## Looking through crystals that contain aluminium for the right elastic constant C11

We had 15 crystals that contain aluminium and wanted one with an elastic constant C11 of 355.79 GPa, give or take 10.00 GPa. Each candidate took its own PBE calculation in VASP 6.6.1, one after the other. From earlier calculations we already had the formation energy of each candidate, listed below.

```
candidate,formation energy (eV/atom)
AlCu3 (Fm-3m),-0.1695
MnAl (P4/mmm),-0.2839
Al2NiRu (Heusler),-0.6822
YAlN2 (R-3m),-1.2439
Al2CuO4 (spinel),-2.2663
TaAl12 (Im-3),-0.0621
ScAl3In2N6 (P3m1),-0.8384
AlWBi (I4mm),0.4786
Al2In3As4P (R3m),-0.3248
AlInHg (half-Heusler),0.1662
TiNbAl5Co (P4/mmm),-0.2853
ScAlO3 (R-3),-3.2221
Al2AsP (R3m),-0.5504
AlB2N3 (I-4m2),-0.9915
TiAl2Ni (Heusler),-0.3198
```

Earlier results for crystals that contain aluminium showed that those with a higher formation energy mostly had a lower elastic constant C11. We used that to guide the choice.

First up was MnAl. Its elastic constant C11 was 286.11 GPa. It was too low, so we went for a crystal with a lower formation energy. That was Al2NiRu, at -0.6822 eV/atom, and it came out at 255.30 GPa. Against the rule, Al2NiRu ended up further from the target, a reminder that formation energy was not everything. We carried on. Since the result was below the target, we moved to a lower formation energy and took YAlN2 (-1.2439 eV/atom), which gave 328.20 GPa. That was too low, so the next crystal had a lower formation energy. It was Al2CuO4, with -2.2663 eV/atom, and it gave 210.70 GPa. The result for Al2CuO4 moved away from the target, against the rule of thumb, so formation energy was not all that mattered. We went on with the search. To bring the value up, the next pick had a lower formation energy. It was ScAlO3, whose formation energy was -3.2221 eV/atom, and the result was 350.61 GPa. That matched the target of 355.79 GPa, and the search ended after five runs.